## AlAg (I4_1/amd): search over thickness of a film with (001) faces for a target work function

Using r2SCAN in VASP 6.6.1, I vary the thickness of a film with (001) faces until the work function of AlAg (I4_1/amd) is 4.566 eV to within 0.008 eV. I used structures relaxed beforehand with PBE. The settings open to me are 6.3, 8.4, 10.5 and 12.5 Å, and nothing else.

I started at 12.5 Å and got 4.595 eV.

My starting point was already at the end of the range, and the result there was too high. That leaves only one direction to go, so the next run was 10.5 Å, which gave 4.569 eV. Good enough: the result is within tolerance, and I made two runs in total.